Matching a set minimum direct gap within crystals that contain lead

One candidate at a time, calculations with r2SCAN+rVV10 in the unnamed plane-wave code determine the minimum direct gap until one of 9 crystals that contain lead gives 3.103 eV within 0.090 eV.

Earlier calculations give the volume per atom of each candidate, as the following table lists.

| candidate | volume per atom (Å³) |
|---|---|
| HgPbS2 (P3m1) | 29.8 |
| WPbSe4 (I4_1/a) | 28.6 |
| HfAl2PbO6 (R32) | 10.3 |
| ZrSn2Pb3O9 (P-3m1) | 13.7 |
| Pb2SeS (P4/nmm) | 27.6 |
| Pb5Te3Se2 (R-3m) | 32.0 |
| SiPbN2 (P3m1) | 15.2 |
| SiGePb2N4 (P3m1) | 15.8 |
| TaPb2BiO6 (Amm2) | 16.4 |

Among crystals that contain lead, a larger volume per atom mostly goes with a smaller minimum direct gap, according to earlier results. The search uses this to choose candidates. The search starts with HfAl2PbO6, whose minimum direct gap comes out at 3.606 eV. The value is too high, so ZrSn2Pb3O9, with a larger volume per atom of 13.7 Å³, comes next and gives 3.127 eV. With this match, the search concludes after two runs.